We want to find the pressure at which the change in volume per atom of ZrRu2MoN2 (P4mm) reaches -1.58 %, within 0.10 %. To answer this, we run calculations with LDA in VASP. Our runs are limited to the settings 2, 4, 6 and 8 GPa.

The search starts at 8 GPa, where the result is -2.92 %. I start at one end of the range, and the result falls short. This leaves settings on one side only. With 6 GPa, the value becomes -2.23 %.

From a linear estimate based on the last two runs, we expect the target near 4.1 GPa. We run at 4 GPa, the closest available setting, and obtain -1.52 %. This lies within the tolerance of the target, so the search ends after three runs.